My question here is simple: what biaxial strain in the (10-10) plane brings the minimum direct gap of Ga2CS (P3m1) to 1.110 eV, give or take 0.020 eV? To find out, I ran PBEsol calculations in SIESTA. I could only run the calculations at 0, +1.2, +2.4 and +3.6 %, so the answer has to come from those settings.

My first run, at 0 %, gives 1.341 eV. At the edge of the available range, the first setting gives a value above the target. The search is thus restricted to one side. Setting +1.2 % is tried next and yields 1.206 eV. A straight line through the last two runs reaches the target at about +2.1 %. The nearest setting available is +2.4 %, and it gives 1.097 eV. That is close enough to the target of 1.110 eV, so the search ends after three runs.